## Tuning the lattice parameter a of Cu2SeS (P3m1) by pressure

At which pressure does the lattice parameter a of Cu2SeS (P3m1) come to 3.69 Å, within 0.01 Å? Calculations with PET-OMat-S in UPET 0.3.1 are used to answer this. Results can be obtained for 0, 5, 10, 15 and 20 GPa, and for no setting in between or beyond.

At 0 GPa, the first calculation gives 3.88 Å. The next run uses 10 GPa and gives 3.75 Å. It was chosen because the value so far is too high and pressure usually shortens the lattice parameters. The linear estimate from the last two runs is about 14.6 GPa. The closest setting that can be run is 15 GPa, and it gives 3.70 Å. The result lies close enough to the target of 3.69 Å, so no further run is needed.